This entry determines, by calculations with PBE in VASP 6.6.1, the biaxial strain in the (0001) plane that brings the volume per atom of Ga3In3WO12 (R3) to 11.93 Å³ within 0.02 Å³. Runs can be performed only at -2, -1, 0, +1 and +2 %.

A first run at 0 % gives 11.81 Å³. The last value was too low, and stretching a crystal usually gives it more volume. Accordingly, +1 % is tried next and yields 11.94 Å³. That result lies within the tolerance, and the search is complete.